Screening crystals of space group R32 by their minimum direct gap

The task is to find, among 13 crystals of space group R32, one with a minimum direct gap of 4.191 eV (within 0.200 eV). Candidates are calculated one by one using PBEsol in VASP 6.6.1. The mean atomic mass of every candidate is already known and listed below.

| candidate | mean atomic mass (u) |
|---|---|
| InBiO3 | 74 |
| GaIn3O6 | 51 |
| BaLa2HfO6 | 69 |
| YScAl2O6 | 28 |
| BaSc2SnO6 | 44 |
| AlIn3O6 | 47 |
| CaZrAl2O6 | 28 |
| RbBe2BO3F2 | 22 |
| YAl2BO6 | 25 |
| KBe2BCl2O3 | 21 |
| BaY2HfO6 | 59 |
| AlFeO3 | 26 |
| BaSc2HfO6 | 50 |

We can use a trend seen before in crystals of space group R32: a higher mean atomic mass mostly comes with a smaller minimum direct gap. It points to the next candidate.

1. The search opens with BaSc2HfO6, whose minimum direct gap is 2.807 eV.
2. Since the result is too low, we turn to YScAl2O6, which has a lower mean atomic mass (28 u). It gives 4.070 eV.

Found it after two runs. The search ends.